Which of 9 crystals of three elements has a density of 3.592 g/cm³, within 0.300 g/cm³? Candidates are calculated one at a time with PET-OMAD-S using UPET. Below is the mean atomic mass of each candidate, known before the search.

| candidate | structure | mean atomic mass (u) |
|---|---|---|
| Ti3NbSi4 | Pm | 44 |
| Ti2AlRu | P4/mmm | 56 |
| ZrTaC2 | R-3m | 74 |
| TaNbN2 | P31m | 75 |
| TiSiC2 | Ima2 | 25 |
| In4SbP3 | I-42m | 84 |
| Al2CoNi | P4/mmm | 43 |
| Cd2HgTe3 | Pm | 135 |
| KYAl8 | C2/m | 34 |

Among crystals of three elements, a higher mean atomic mass usually goes with a higher density. The search uses this to pick the next candidate. First, ZrTaC2 is calculated. It gives 10.497 g/cm³. The value exceeds the target. The search moves to a lower mean atomic mass. TiSiC2 has 25 u and gives 3.563 g/cm³. This crystal is the one that was searched for.